## Finding a prescribed defect formation energy within gallium vacancies

Which of 14 gallium vacancies has a defect formation energy of 7.40 eV, to within 0.20 eV? To answer this, the defect formation energy is calculated for one candidate at a time, with r2SCAN in VASP 6.6.1. For each candidate, the outward shift of the neighbours is already known from previous calculations. These values are collected below.

| candidate | crystal structure | defect | mean outward shift of neighbours (Å) |
|---|---|---|---|
| Ga8As7N | R3 | Ga vacancy (site 3 of 4), cell of 31 atoms | −0.23 |
| AlGaBAs3 | P3m1 | Ga vacancy, cell of 23 atoms | −0.18 |
| Ga6Bi5Sb | Pmm2 | Ga vacancy (site 4 of 4), cell of 23 atoms | −0.34 |
| Al3Ga5N8 | P3m1 | Ga vacancy (site 5 of 5), cell of 47 atoms | 0.19 |
| AlGa5Sb6 | P3m1 | Ga vacancy (site 1 of 5), cell of 35 atoms | −0.26 |
| ScGaN2 | Imma | Ga vacancy (site 1 of 2), cell of 31 atoms | 0.11 |
| MgScGaO4 | Imma | Ga vacancy, cell of 27 atoms | 0.28 |
| AlGaPN | P3m1 | Ga vacancy, cell of 35 atoms | 0.28 |
| YGa3 | Cu3Au type | Ga vacancy, cell of 31 atoms | −0.03 |
| Ga2Te5 | I4/m | Ga vacancy, cell of 27 atoms | 0.07 |
| GaAs | R-3m | Ga vacancy, cell of 27 atoms | −0.03 |
| AlGa5As6 | P3m1 | Ga vacancy (site 2 of 5), cell of 35 atoms | −0.16 |
| Ga5Sb3As2 | R3m | Ga vacancy (site 2 of 5), cell of 29 atoms | −0.15 |
| CsGaS2 | C2/c | Ga vacancy, cell of 31 atoms | −0.08 |

For gallium vacancies, previous results indicate that the defect formation energy is mostly higher where the outward shift of the neighbours is larger. The search makes use of this when choosing the next crystal.

The first candidate is the Ga vacancy in YGa3, whose defect formation energy comes out as 0.25 eV.

The result is below the target. We therefore move to a larger outward shift of the neighbours and take the Ga vacancy in MgScGaO4 (0.28 Å), which gives 9.25 eV.

From the last two results, a straight line suggests an outward shift of the neighbours of about 0.22 Å. The remaining candidate closest to this is the Ga vacancy in Al3Ga5N8 (0.19 Å), giving 7.36 eV.

This is the crystal that was sought, so the search stops after three runs.